Among 9 crystals that contain manganese, we look for one with a volume per atom of 13.08 Å³ within 0.20 Å³. The volume per atom is calculated for one candidate at a time with PBE+U in VASP 6.6.1. The mean atomic mass of each candidate is already known and is listed below.

```
candidate	structure	mean atomic mass (u)
NbMn7O12	Cm	33.47
MgMn3ZnO8	P6_3mc	29.42
Mn2HgF6	P4_2/mnm	47.16
Cs2KMnF7	P4/mbm	44.80
Mn2InCuO6	C2/c	38.42
Li6Mn2O7	C2/m	17.57
K2Ti7Mn2O19	C2/m	27.57
MnSn2Pb2O8	P2_1/m	64.21
Sr2MnSi2O8	P4bm	31.87
```

For crystals that contain manganese, earlier results link the mean atomic mass to the volume per atom. Those with a higher mean atomic mass mostly have a larger volume per atom. The search makes use of this trend.

1. For Li6Mn2O7, the first candidate, the volume per atom is 8.77 Å³.
2. This result is too low, so the next candidate should have a higher mean atomic mass. It is Mn2InCuO6, with a mean atomic mass of 38.42 u, and gives 12.17 Å³.
3. A linear estimate from the last two results places the target near a mean atomic mass of 44.00 u. The closest remaining candidate is Cs2KMnF7, at 44.80 u, which gives 20.15 Å³.

By the search rule and the results so far, the wanted crystal should have a mean atomic mass from 38.42 u to 44.80 u. Among the untried candidates, none has a mean atomic mass in this range. The search therefore ends here. The closest result is 12.17 Å³, obtained for Mn2InCuO6.